The search covers 11 crystals that contain strontium and looks for a mean nearest-neighbour distance of 2.0357 Å, allowing 0.0200 Å. Candidates are calculated singly with PBEsol, using the unnamed plane-wave code.

Each candidate's mean atomic mass is already known and serves as a guide. The values are listed below.

```
candidate,structure,mean atomic mass (u)
Sr2ZrRuO6,P4/mmm,46.4
BaSrZrTiO6,Pmm2,46.0
SrZnO2,Pnma,46.2
RbSrCO3F,P-6m2,36.0
Sr2Ti2Bi2OF2,I4/mmm,82.5
Sr3Al2O6,I4/mmm,37.5
SrSc2ZrO6,R32,36.5
Sr2CrGeO6,P-3m1,39.6
Sr5V5Si6,Cm,53.8
SrCa5GeSnO2,Amm2,51.1
SrSiAs,R3,63.5
```

Earlier results for crystals that contain strontium indicate that a higher mean atomic mass mostly goes with a larger mean nearest-neighbour distance, and the workflow uses this to choose among the candidates.

Starting the search, Sr2ZrRuO6 is calculated first and gives 2.1503 Å. With the last result too high, Sr2CrGeO6 is chosen next for its lower mean atomic mass of 39.6 u. Its calculation gives 2.0707 Å. A straight line through the last two results puts the target at a mean atomic mass of about 36.6 u. Of the remaining candidates, SrSc2ZrO6 comes closest with 36.5 u, and it gives 2.0393 Å. This crystal satisfies the target within the tolerance, which ends the search after three runs.